## Searching among sheets that contain indium for a prescribed in-plane Young's modulus

Calculations with PBE in VASP 6.6.1 are performed on one candidate at a time to find which of 9 sheets that contain indium has an in-plane Young's modulus of 38.69 N/m, within 1.00 N/m.

As a starting point, the mean nearest-neighbour distance of each candidate, as determined in earlier calculations, is shown below.

```json
[
  {"candidate": "In2SeS", "mean nearest-neighbour distance (Å)": 2.6168},
  {"candidate": "In2S3", "mean nearest-neighbour distance (Å)": 2.6020},
  {"candidate": "InI", "mean nearest-neighbour distance (Å)": 3.2433},
  {"candidate": "InBiTeSe2", "mean nearest-neighbour distance (Å)": 2.8726},
  {"candidate": "InBiPF", "mean nearest-neighbour distance (Å)": 2.5638},
  {"candidate": "InCl", "mean nearest-neighbour distance (Å)": 2.8517},
  {"candidate": "InBr", "mean nearest-neighbour distance (Å)": 3.0263},
  {"candidate": "InBiTe2S", "mean nearest-neighbour distance (Å)": 2.8994},
  {"candidate": "InBiPBr", "mean nearest-neighbour distance (Å)": 2.8495}
]
```

Among sheets that contain indium, a larger mean nearest-neighbour distance has been found in earlier results to go mostly with a lower in-plane Young's modulus, and the selection was guided accordingly.

1. For InBr, the first crystal calculated, the in-plane Young's modulus comes out as 12.02 N/m.
2. The result lies below the target. Accordingly, InBiPBr, whose mean nearest-neighbour distance of 2.8495 Å is smaller, is calculated next and gives 38.26 N/m.

This crystal is therefore the one that was sought, and the search was concluded after two runs.